This search looks for the pressure that gives Al2AsP (R3m) a lattice parameter c of 19.42 Å ± 0.01 Å. The runs are made with PBE in VASP. The available settings are limited to 0, 0.5, 1, 1.5 and 2 GPa.

At 1 GPa, the first calculation gives 19.38 Å.

So far the value is too low. It is known that pressure usually shortens the lattice parameters. This points to 0.5 GPa as the next setting. The result is 19.42 Å.

This lies within the tolerance. The search ends after two runs.